The task is to find, among 15 crystals of space group P-62m, a crystal whose bulk modulus is 219.7 GPa, with a tolerance of 10.0 GPa. Each candidate is calculated in turn using PBEsol in the unnamed plane-wave code.

The table below lists the volume per atom of each candidate, taken from earlier calculations.

```
candidate    volume per atom (Å³)
TaMo2N3                     10.15
AlFe6Ge2                    11.81
BaI2                        39.97
ScIrAs                      16.12
SrLiP                       21.71
ThCs2F6                     18.91
Sc3Al3Ga2Ru                 17.28
TiWGe                       15.42
Fe6Ge2C                     10.73
TaW2N3                      10.24
BaF2                        17.29
YAgGe                       19.94
BaCl2                       28.06
BaBr2                       32.50
CaLiP                       18.83
```

Among crystals of space group P-62m, a larger volume per atom has mostly gone together with a lower bulk modulus in earlier results, and this is used to choose among the candidates.

Starting with BaF2, we obtain a bulk modulus of 68.8 GPa.

As the result lies below the target, the next choice is TaMo2N3, with a smaller volume per atom of 10.15 Å³. It gives 370.4 GPa.

From the last two results, a straight line suggests a volume per atom of about 13.72 Å³. The remaining candidate closest to this is TiWGe (15.42 Å³), giving 198.3 GPa.

The result is below the target. We therefore move to a smaller volume per atom and take AlFe6Ge2 (11.81 Å³), which gives 171.5 GPa.

Here the rule of thumb fails, as AlFe6Ge2 is further from the target. Since volume per atom is not all that counts, we proceed with the search. As the result lies below the target, the next choice is TaW2N3, with a smaller volume per atom of 10.24 Å³. It gives 390.9 GPa.

As the result lies above the target, the next choice is Fe6Ge2C, with a larger volume per atom of 10.73 Å³. It gives 219.5 GPa.

Fe6Ge2C meets the target with 219.5 GPa, after six runs.